Goal: find the strain along [0001] under uniaxial stress at which the band gap of ZrSiC2 (R3m) reaches 1.793 eV, within 0.005 eV. Calculated with HSE06@PBE in GPAW. Structures were relaxed beforehand with a different method, r2SCAN. Settings are limited to 0, +0.75, +1.5 and +2.25 %. Other values cannot be run.

First run at 0 %: 1.828 eV. The value from the first run was too high. That run was already at an end of the available settings. So the search moves to the one side left. Next is +1.5 %, with 1.765 eV. By a straight line through the last two points, the target lies at about +0.83 %. The run at +0.75 %, the closest setting available, gives 1.796 eV. This meets the target of 1.793 eV. Done after three runs.